# Target band gap across crystals that contain magnesium

The aim is to find, among 13 crystals that contain magnesium, one with a band gap of 0.873 eV, within 0.100 eV. Candidates are calculated one by one with PBEsol in FLEUR. Structures come from a prior relaxation with PBE.

Each candidate's mean atomic mass is known in advance and listed below.

```json
[
  {"candidate": "Sr2Li2Mg2O5 (P-3m1)", "mean atomic mass (u)": 28.9},
  {"candidate": "MgAl2Cu (Cmcm)", "mean atomic mass (u)": 35.5},
  {"candidate": "MgVHg6 (P-6m2)", "mean atomic mass (u)": 159.8},
  {"candidate": "MgO (zinc blende)", "mean atomic mass (u)": 20.2},
  {"candidate": "MgCl2 (rutile)", "mean atomic mass (u)": 31.7},
  {"candidate": "CaMgSn2 (P4/mmm)", "mean atomic mass (u)": 75.5},
  {"candidate": "MgPb2SeS2 (Imm2)", "mean atomic mass (u)": 97.0},
  {"candidate": "LiMgPd2 (Heusler)", "mean atomic mass (u)": 61.0},
  {"candidate": "MgAu3 (P6_3/mmc)", "mean atomic mass (u)": 153.8},
  {"candidate": "BaMg2Sb2 (P-3m1)", "mean atomic mass (u)": 85.9},
  {"candidate": "MgPbO3 (R3c)", "mean atomic mass (u)": 55.9},
  {"candidate": "MgHfHg6 (P-6m2)", "mean atomic mass (u)": 175.8},
  {"candidate": "Mg4PdO6 (R-3c)", "mean atomic mass (u)": 27.2}
]
```

For crystals that contain magnesium, earlier results show mean atomic mass and band gap mostly moving in opposite directions. A higher mean atomic mass therefore points to a smaller band gap.

For LiMgPd2, the first candidate, the band gap comes out as 0.000 eV. This is too low, so the next candidate has a lower mean atomic mass: Sr2Li2Mg2O5, at 28.9 u. It gives 3.175 eV. The last two results, joined by a straight line, place the target at a mean atomic mass of about 52.2 u. MgPbO3, at 55.9 u, is nearest and gives 0.859 eV. MgPbO3 meets the target with 0.859 eV, after three runs.